### Finding the biaxial strain in the (10-10) plane that gives Ge3N4 (P31c) its target minimum direct gap

This memo tracks a search: for Ge3N4 (P31c), what biaxial strain in the (10-10) plane brings the minimum direct gap to 2.07 eV within 0.02 eV? Each run uses PBEsol in the unnamed plane-wave code. Keep in mind that the calculations can only be done at -2, -1, 0, +1 and +2 %.

Starting point: −2 %, which gives 2.33 eV.

Too high at the very first setting, which was already at the edge of the range. So the search can only continue on one side, and −1 % is the next stop. It returns 2.30 eV.

We are heading the right way, just not far enough yet. At 0 % the result is 2.23 eV.

A straight line through the last two runs reaches the target at about +2.3 %. The nearest available setting is +2 %, which gives 2.03 eV.

With the target somewhere between 0 % and +2 %, we pick +1 % from that range. It comes out at 2.14 eV.

No setting hits the target. The target of 2.07 eV falls between the results for +1 % and +2 %, but neither lands within the tolerance. The closest is +2 %, at 2.03 eV. A straight line between the two puts the target at roughly +1.6 %.